Search for the biaxial strain in its plane at which CdI2 (single layer) reaches a target band gap

Sought: the biaxial strain in its plane at which CdI2 (single layer) has a band gap of 2.98 eV, within 0.01 eV. Calculated with r2SCAN in GPAW. Calculations can be run at -2, -1, 0, +1 and +2 % only.

The first run, at +2 %, gives 3.01 eV. Run one, at the limit of the range, gave too high a value, which leaves the settings on one side. Of these, 0 % is next and yields 2.95 eV. A straight line through the last two runs reaches the target at about +1.0 %. The nearest available setting, +1 %, gives 2.98 eV. The result is within the tolerance, and the search stops.

The runs, in the order in which they were carried out, are as follows.

| strain (%) | band gap (eV) |
|---|---|
| 2 | 3.01 |
| 0 | 2.95 |
| 1 | 2.98 |